**TiWO4 (I-4m2) and biaxial strain in the (001) plane: a step-by-step search for a wanted density**

Here we search for the biaxial strain in the (001) plane that brings the density of TiWO4 (I-4m2) to 7.582 g/cm³, to within 0.010 g/cm³. Each trial is a calculation with r2SCAN in the unnamed plane-wave code. Only -2.25, -1.5, -0.75 and 0 % are available as settings for the runs, and any answer must be chosen from among them.

At −1.5 %, the starting point of the search, the result is 7.673 g/cm³. Since the result so far is too high and since stretching a crystal usually lowers its density, the sensible next step is 0 %. Running it gives 7.492 g/cm³. From a linear estimate based on the latest two runs, the target should be reached at about −0.75 %. We choose −0.75 % as the nearest setting and obtain 7.581 g/cm³. This is close enough to 7.582 g/cm³ to count as a match, so no further runs are needed. In total we made three runs.